Using Quantum ESPRESSO and PBEsol, a series of runs was performed on TiPbSO2 (Pmm2) to locate the pressure at which its lattice parameter b equals 4.77 Å within 0.01 Å. Runs can be carried out at 0, 3, 6 and 9 GPa and at no other settings.

At 0 GPa, the initial calculation yields 4.87 Å. The result up to this point is too high. Given that pressure usually shortens the lattice parameters, the setting 6 GPa is taken next, and it gives 4.76 Å. The tolerance is satisfied with this run, which concludes the search after two runs.